### Screening of crystals that contain potassium for a chosen minimum direct gap

Goal: a minimum direct gap of 2.0 eV (tolerance 0.2 eV) among 11 crystals that contain potassium. Method: LDA in CP2K, one candidate per run. All structures used here had first been relaxed with PBEsol. I list the candidates with their mean atomic mass, which was available before the search.

| candidate | structure | mean atomic mass (u) |
|---|---|---|
| KScZr2O6 | P4/mmm | 36 |
| KLaZr2O6 | P4/mmm | 46 |
| K3Cu3As2 | R-3m | 57 |
| KMnAs | P4/nmm | 56 |
| K3Sb | P6_3/mmc | 60 |
| K2BrClO6 | R3m | 29 |
| K3Cu3P2 | R-3m | 46 |
| K2SnF6 | P-3m1 | 35 |
| K3GaF6 | Fm-3m | 30 |
| K2Na2I2O | I4/mmm | 56 |
| K3NaCr2O8 | P-3m1 | 27 |

Among crystals that contain potassium, earlier results indicate that a higher mean atomic mass usually comes with a smaller minimum direct gap. This tells me which candidate to try.

Starting candidate: K3Cu3P2, result 1.3 eV. Since the value falls short of the target, I took KScZr2O6, whose mean atomic mass is lower at 36 u. The result was 1.9 eV. This crystal is the one I was looking for.